### Effect of biaxial strain in the (110) plane on the mean nearest-neighbour distance of AlTlF4 (I4/mcm), with a target value in view

Question: what biaxial strain in the (110) plane gives AlTlF4 (I4/mcm) a mean nearest-neighbour distance of 1.991 Å, within 0.001 Å? The runs below use PBEsol as implemented in Quantum ESPRESSO. I can run calculations only at the following settings: -0.75, 0, +0.75 and +1.5 %.

The first run, at 0 %, gives 1.988 Å.

My current result is too low, and stretching a crystal usually moves its atoms apart. I therefore chose +1.5 % and obtained 1.994 Å.

From a straight line through the last two points, the target lies at roughly +0.75 %. I use +0.75 % and get 1.992 Å.

The search ends at +0.75 %, which gives 1.992 Å, within the tolerance. It took three runs.